## MgO (rock salt): adjusting share of Mg replaced by Ba to reach a chosen Young's modulus

We want to find the share of Mg replaced by Ba at which the Young's modulus of MgO (rock salt) reaches 114.1 GPa, within 5.0 GPa. To answer this, we run calculations with LDA in Quantum ESPRESSO. Our runs are limited to the settings 0, 25, 75 and 100 %.

The first run, at 100 %, gives 105.5 GPa.

I start at one end of the range, and the result falls short. This leaves settings on one side only. With 75 %, the value becomes 117.0 GPa.

The search stops here, with two runs in total, because this value matches 114.1 GPa closely enough.

If we interpolate between the runs, we find that exactly 114.1 GPa lies at about 81.3 %.